### Finding the biaxial strain in the (001) plane that gives Fe2Co3Pt3 (P-4m2) a chosen strain normal to the plane

To find the biaxial strain in the (001) plane for which the strain normal to the plane of Fe2Co3Pt3 (P-4m2) is -0.92 % (within 0.20 %), I ran a series of PBE calculations in Quantum ESPRESSO. Only -1.6, -0.8, +0.8 and +1.6 % can be used as settings.

A first run at -0.8 % results in 0.90 %. I found the value to be too high. As a crystal that is stretched in a plane usually gets thinner across it, the next setting to try was +1.6 %, and it gave -1.87 %. A straight line through the last two runs reaches the target at about +0.78 %. The nearest available setting is +0.8 %, which gives -0.93 %. This is within the tolerance of the target, so I stopped the search here.